At what biaxial strain in the (001) plane does the band gap of Si2GeN4 (Pm) come to 5.644 eV, within 0.020 eV? This is settled by calculations with PBE0@PBE in GPAW 26.7.0. The calculations start from structures relaxed earlier with PBE. Runs could be performed at -0.8, 0, +0.8 and +1.6 % and at no other settings.

Starting at 0 %, the result is 5.758 eV.

This is too high, and a single run does not show which way to go, so a second run is made at -0.8 %. It gives 5.855 eV.

Drawn through the last two runs, a straight line meets the target at about +0.94 %. The next run is at +0.8 %, the nearest setting, and gives 5.636 eV.

The search thus ends after three runs, the target of 5.644 eV being met within the tolerance.

Each run described above appears in the table below, in the order carried out.

\begin{tabular}{lr}
\hline
strain (\%) & band gap (eV) \\
\hline
0 & 5.758 \\
-0.8 & 5.855 \\
0.8 & 5.636 \\
\hline
\end{tabular}